Which of 15 crystals that contain niobium has a density of 5.89 g/cm³, within 0.30 g/cm³? Candidates are calculated one by one, using PBE in CP2K. The mean atomic mass of each candidate is already known and is listed below.

| candidate | mean atomic mass (u) |
|---|---|
| Na2TaNbO6 (R-3) | 41.6 |
| Nb2AlC (P6_3/mmc) | 56.2 |
| Nb2CO (P-6m2) | 53.5 |
| NbMoS3 (P2_1/m) | 57.0 |
| HfNbO4 (P-4m2) | 55.9 |
| NbIr3 (Cu3Au type) | 167.4 |
| CaTaNb2O6 (Amm2) | 50.3 |
| TaNb2C3 (C2/m) | 67.1 |
| YNbO4 (P2_1) | 41.0 |
| Ti2Nb3C2N3 (Amm2) | 44.0 |
| HfNbPb2O6 (P4/mmm) | 78.2 |
| NbSi2Ge4Pb (Pm) | 80.8 |
| TaNb4P5 (C2/m) | 70.7 |
| Ta2NbSi6 (C222) | 69.3 |
| NbWMo (P3m1) | 124.2 |

Among crystals that contain niobium, a higher mean atomic mass has generally gone with a higher density in earlier results, and the search is steered accordingly.

The first candidate is CaTaNb2O6, with a density of 6.51 g/cm³. The value exceeds the target. We therefore moved to Ti2Nb3C2N3, whose mean atomic mass is lower at 44.0 u, and obtained 6.75 g/cm³. Contrary to the rule of thumb, Ti2Nb3C2N3 took the value further from the target, which shows that more than the mean atomic mass is involved. Since the value is too high, the search moves to a lower mean atomic mass and takes YNbO4 (41.0 u), which yields 5.50 g/cm³. This is below the target, so a crystal with a higher mean atomic mass was chosen next: Na2TaNbO6, whose mean atomic mass is 41.6 u. It gives 5.67 g/cm³. This crystal meets the requirement, and no further candidates need checking.